For AlCuAg2 (P4/mmm), the pressure giving a density of 8.998 g/cm³, to within 0.040 g/cm³, was sought through a series of calculations with PBEsol in GPAW 26.7.0. At no setting other than 0, 4, 8 and 16 GPa was a run possible.

The run at 0 GPa came first and gave 8.537 g/cm³.

The result up to this point was too low. Because pressure raises the density, the setting was changed to 4 GPa. This gave 8.787 g/cm³.

From the last two runs, a linear estimate placed the target at roughly 7.4 GPa. The nearest setting available was 8 GPa, which gave 9.011 g/cm³.

The result lay within the tolerance around the target of 8.998 g/cm³, so no further run was made.